### Searching crystals of four elements for a given formation energy

Among 11 crystals of four elements, the goal is a formation energy of −0.4477 eV/atom, within 0.0900 eV/atom. Candidates are calculated individually with LDA using SIESTA.

For each candidate we already have the mean nearest-neighbour distance from earlier calculations:

```
candidate   structure  mean nearest-neighbour distance (Å)
Al2Ga2AsN3         Cm                               1.9841
CaMoPb2O6       Fm-3m                               2.1283
Al2CuAsTe2      I-4m2                               2.4948
BiSbTe2Se        C2/m                               2.9947
RbNaPb2F6      P4/mmm                               2.4572
TiPdSiGe       Pmn2_1                               2.5216
In4SbAs2N          Pm                               2.4198
Li5ScTeN2      P4/mmm                               2.1063
AlGa5PN5         P3m1                               1.9603
AlGa4AsP4         R3m                               2.3554
ReMoP2Cl2       P-6m2                               2.4854
```

In crystals of four elements, the mean nearest-neighbour distance and formation energy have tended to move together in earlier results: a larger mean nearest-neighbour distance mostly means a higher formation energy. That guides the search.

First up is RbNaPb2F6, and its formation energy is −2.5302 eV/atom. That is too low, so the next candidate should have a larger mean nearest-neighbour distance: BiSbTe2Se, with 2.9947 Å. It gives −0.2473 eV/atom. This is too high. Going to a smaller mean nearest-neighbour distance leads to TiPdSiGe, at 2.5216 Å, which gives −0.4971 eV/atom. This crystal matches the target within tolerance, which ends the search.